Which of 14 crystals that contain germanium has a longitudinal speed of sound of 3.79 km/s, within 0.20 km/s? The longitudinal speed of sound is calculated with PET-OMAD-S in UPET, one candidate at a time.

For each candidate, the mean nearest-neighbour distance is already available from earlier work. The table lists them.

| candidate | structure | mean nearest-neighbour distance (Å) |
|---|---|---|
| SrZnCuGe2 | I-4m2 | 2.656 |
| LaInGe | P6_3/mmc | 2.882 |
| SrMg2InGe | I4mm | 2.868 |
| Ti2TaPd3Ge3 | Amm2 | 2.539 |
| SrAgGe3 | I4mm | 2.741 |
| HfSiGeN4 | Pm | 1.819 |
| ZrSi4GeN8 | Pm | 1.771 |
| TaSi5Ge6 | C2 | 2.413 |
| Si3Ge3N8 | Cc | 1.762 |
| GeBiTe2 | R-3m | 3.013 |
| Zr4Ag4Si5Ge3 | I-42m | 2.690 |
| Nb3V3GaGe | R3 | 2.518 |
| Sc2GeS4 | Cmme | 2.552 |
| Si4Ge5Sn | Imm2 | 2.416 |

For crystals that contain germanium, earlier results suggest that mean nearest-neighbour distance and longitudinal speed of sound move in opposite directions: a larger mean nearest-neighbour distance usually means a lower longitudinal speed of sound. This is how the candidates are chosen.

1. Candidate 1 is HfSiGeN4. The calculation gives 6.48 km/s.
2. That is above the target, so the next candidate has a larger mean nearest-neighbour distance: Nb3V3GaGe, at 2.518 Å. It gives 5.40 km/s.
3. Since the value lies above the target, we take LaInGe, whose mean nearest-neighbour distance is larger at 2.882 Å. Its result is 3.68 km/s.

Since this lies within the tolerance, the search ends with this crystal.